The question is at which strain along [001] under uniaxial stress the mean nearest-neighbour distance of Ti2Al5Ag (P2) reaches 2.750 Å, within 0.002 Å. Calculations with r2SCAN in VASP 6.6.1 answer it. Runs are available only at the following settings: -2, -1, 0, +1 and +2 %.

At 0 % the result is 2.759 Å.

The target is lower. With one run only, the way to go is unclear. The next run is at −2 %. It gives 2.776 Å.

A linear estimate from the last two runs puts the target near +1.1 %. The run is made at +1 %, the closest setting. The result is 2.750 Å.

This is close enough to the target. No further runs are needed.